Tuning the density of Sc2TaVO8 (I-4) by biaxial strain in the (001) plane

Using the unnamed code with r2SCAN+rVV10, we change the biaxial strain in the (001) plane for Sc2TaVO8 (I-4) until its density lies within 0.020 g/cm³ of 5.889 g/cm³. No setting other than -1.5, 0, +1.5 and +3 % can be run.

We start at +1.5 % and obtain 5.766 g/cm³.

So far the result is too low, and stretching a crystal usually lowers its density. The search therefore moves to 0 % and obtains 5.879 g/cm³. The result is close enough to 5.889 g/cm³, and the search ends here.